## Determination of the pressure that gives TaNbO4 (Cmmm) a prescribed lattice parameter a

Calculations with r2SCAN in VASP are used to find the pressure at which the lattice parameter a of TaNbO4 (Cmmm) comes to 6.948 Å, allowing a deviation of 0.007 Å. It should be understood that results can be obtained solely at 0, 5, 10 and 20 GPa.

Starting at 20 GPa, one obtains 6.857 Å. The value obtained so far is too low. Since pressure usually shortens the lattice parameters, the next run is made at 5 GPa, which gives 6.952 Å. This value lies within the tolerance, so no further runs are needed.